### Screening crystals that contain oxygen for a target band gap

This search covers 13 crystals that contain oxygen, and the aim is a band gap of 2.86 eV within 0.30 eV. Candidates are calculated one by one with r2SCAN+rVV10 in VASP 6.6.1. All calculations start from structures previously relaxed with r2SCAN.

Known in advance, the mean atomic mass of the candidates is shown below.

```
candidate   structure  mean atomic mass (u)
ZrHfTi2O8          Cm                 41.12
ZrHf4Ti3O4         Cm                 84.40
SrCaTi2O6       Fm-3m                 31.94
TiSi2GeO8          P3                 25.39
Sr2ZrTaO6      P4/mmm                 54.34
SiO2           P3_221                 20.03
HfO2             Pnma                 70.16
AlGaAg2O4       P-3m1                 47.06
W3SiO8           Immm                 58.97
SiO2         I4_1/amd                 20.03
BaCu2O2      I4_1/amd                 59.28
ZnIn2SnO6       P-6m2                 50.97
SiBi12O20         I23                 86.54
```

In earlier results for crystals that contain oxygen, the band gap is mostly smaller where the mean atomic mass is higher. This is used to choose the next candidate.

The search opens with Sr2ZrTaO6, which gives 0.00 eV. The value lies below the target, so the search turns to a lower mean atomic mass and takes TiSi2GeO8, at 25.39 u. This gives 4.82 eV. A straight line through the last two results puts the target at a mean atomic mass of about 37.16 u. Of those left, ZrHfTi2O8 comes nearest (41.12 u), and it gives 3.14 eV. Its value matches the target of 2.86 eV within the tolerance, so the search ends here.